# Adjustment of biaxial strain in the (001) plane to a target Fermi velocity in HfTiN2 (P4/mmm)

We determine the biaxial strain in the (001) plane for which the Fermi velocity of HfTiN2 (P4/mmm) comes to 7.20 ×10⁵ m/s, within 0.01 ×10⁵ m/s, by a sequence of calculations with LAK in VASP. At settings other than -1, 0, +1 and +2 %, no runs could be done.

A first run is made at 0 %. It gives 7.24 ×10⁵ m/s. Being too high, the result calls for a change of setting whose direction is not yet known. The run at −1 % gives 7.27 ×10⁵ m/s.

By a linear estimate based on the last two runs, the target lies at about +1.3 %. The next run is therefore at +1 %, with the result 7.19 ×10⁵ m/s. Since this value satisfies the tolerance, the search terminates after three runs.